This page tracks a search for the biaxial strain in the (001) plane that brings the density of ZnF2 (rutile) to 4.841 g/cm³ within 0.006 g/cm³, with each run done in UPET at the PET-OMAD-S level. Only the settings 0, +0.8, +1.6 and +2.4 % are available for runs, so the search is limited to these.

The first run, at +2.4 %, gives 4.795 g/cm³. Our current value is too low. Physics points the way here: stretching a crystal usually lowers its density. Following that, we moved to +1.6 % and obtained 4.838 g/cm³. The result is within the tolerance, which completes the search after two runs.